This section searches 9 crystals of three elements for a band gap of 4.127 eV within 0.200 eV. Each candidate is calculated in turn with PBEsol+U in Quantum ESPRESSO. We use crystal structures that were relaxed beforehand with r2SCAN. The mean atomic mass of each candidate is already known and appears in the following table.

| candidate | mean atomic mass (u) |
|---|---|
| Rb2SnF6 (Fm-3m) | 44.85 |
| HfZnO3 (R-3) | 58.37 |
| MnCdSe2 (R3m) | 81.32 |
| TiSiO4 (Pmn2_1) | 23.32 |
| ZrZnO3 (R-3) | 40.92 |
| MgHfO3 (P4mm) | 50.16 |
| Zn5SeS4 (I-4m2) | 53.41 |
| TiZnO3 (R-3) | 32.25 |
| Hg5Se2S3 (R3m) | 125.71 |

For crystals of three elements, earlier results link a higher mean atomic mass to a mostly smaller band gap, and the search relies on this link. We begin with Rb2SnF6, which gives 5.595 eV. This is too high, so we turn to a crystal with a higher mean atomic mass: HfZnO3, with 58.37 u, which gives 4.079 eV. The value lies within the tolerance, so this is the crystal in question and no further candidates need checking.